Crystals of four elements: identification of a crystal with a specified shear modulus

Task: among 11 crystals of four elements, find one with a shear modulus of 23 GPa ± 3 GPa. Candidates are calculated one by one with PET-OMat-S in UPET.

Values of volume per atom for the candidates are known from earlier calculations and are given in the following table.

```
candidate	structure	volume per atom (Å³)
Zr2ZnAl2Ni	C2/m	17.0
NiPtSiGe	P2_1/m	14.7
Li2NbSbO6	R-3	10.9
GaNi2Cu2Ag3	Pmmm	14.1
Cu2SiSnP4	I-4	19.7
MgGePb2N4	Aem2	15.7
Cu2B2Te3S	C2	19.7
Hg6Te3Se2S	P3m1	33.2
AlCuAgPt	Pmmm	14.7
Al2Sb6PN7	Cm	17.0
TiTa2NbO8	C2/m	11.9
```

Previous results show that, for crystals of four elements, the volumes per atom and shear moduli mostly move in opposite directions: a larger volume per atom goes with a lower shear modulus. The choice was made accordingly. Li2NbSbO6 is calculated first: 92 GPa. Too high. Next is Cu2SiSnP4, whose volume per atom is larger (19.7 Å³). Result: 22 GPa. This matches the target within the tolerance, and the search ends with this crystal.